This entry seeks the share of As replaced by N at which InAs (zinc blende) has a mean nearest-neighbour distance of 2.2934 Å. A deviation of 0.0200 Å is accepted. The runs use PBE in VASP 6.6.1. The permitted settings are 0, 25, 50, 75 and 100 %. Runs at other settings are not possible.

At 0 % the result is 2.6797 Å. The first setting tried was the outermost one available. The value it produced was too high. Only one direction is left open. The next run uses 25 % and returns 2.4239 Å. The trend is right but incomplete. The run at 75 %, further along, gives 2.2826 Å. This is close enough to the target. No further runs are needed. Interpolation between the runs puts exactly 2.2934 Å at about 71.2 %.